The task is to find, among 9 crystals that contain copper, a crystal whose volume per atom is 18.0 Å³ within 0.5 Å³. Each candidate is calculated in turn with PBEsol, using VASP 6.6.1.

We start from the following table, which gives the known mean atomic mass of each candidate.

| candidate | structure | mean atomic mass (u) |
|---|---|---|
| BeCuN | P2_1/c | 28.9 |
| CsCuO | Cmcm | 70.8 |
| Cu3BiTe4 | I-42m | 113.8 |
| La2TiCuO6 | Fm-3m | 48.5 |
| TiCuW2 | R3m | 119.8 |
| Cu3Sn | Pmmn | 77.3 |
| InCu5 | Pmm2 | 72.1 |
| Al3NiCuRu | P3m1 | 50.7 |
| Cu8Se3S5 | P3m1 | 56.6 |

We are guided by earlier results for crystals that contain copper: within this group, a higher mean atomic mass mostly goes with a larger volume per atom.

For the first candidate, Cu3BiTe4, we obtain a volume per atom of 27.9 Å³. Since the value is too high, we choose CsCuO, with a lower mean atomic mass of 70.8 u, and obtain 25.4 Å³. That is too high, so we turn to a crystal with a lower mean atomic mass: La2TiCuO6, whose mean atomic mass is 48.5 u. It gives 11.8 Å³. A straight line through the last two results puts the target at a mean atomic mass of about 58.7 u. Of the candidates left, Cu8Se3S5 (56.6 u) comes nearest, and it gives 17.9 Å³. This is the crystal that meets the target of 18.0 Å³, and we stop after four runs.